## A screen of crystals of space group R-3m that contain oxygen by quasiparticle mass enhancement

The question here is which of 13 crystals of space group R-3m that contain oxygen reaches a quasiparticle mass enhancement of 2.0, within 0.1. Candidates are calculated one after the other with PBEsol+DMFT, using w2dynamics. All crystal structures in this set come from an earlier relaxation with r2SCAN. The DMFT results are for the paramagnetic state at 600 K. For each candidate, the maximum instantaneous d-shell moment is already known from previous calculations. These values are listed below.

| candidate | max. instantaneous moment of a d shell (μB) |
|---|---|
| PdRuO2 | 1.502 |
| Co3CuPd4O8 | 1.824 |
| PdRhO2 | 1.032 |
| CoNiO2 | 1.088 |
| Zn2PdPtO4 | 0.827 |
| ZnPdO2 | 0.945 |
| Fe4C3O | 2.131 |
| NiCuO2 | 1.670 |
| Mg2Ti3GaO8 | 1.345 |
| NiAuO2 | 1.756 |
| Co4CuPt3O8 | 1.048 |
| CuPtO2 | 0.954 |
| Ba2HfNbO6 | 1.488 |

The choice of candidates is guided by earlier results for crystals of space group R-3m that contain oxygen. In these, a larger maximum instantaneous d-shell moment has mostly come with a larger quasiparticle mass enhancement.

1. Zn2PdPtO4 is calculated first, with a result of 1.0.
2. The last result is too low, so a crystal with a larger maximum instantaneous d-shell moment is next: Mg2Ti3GaO8, whose maximum instantaneous d-shell moment is 1.345 μB. It gives 2.0.

This crystal meets the target of 2.0, which ends the search.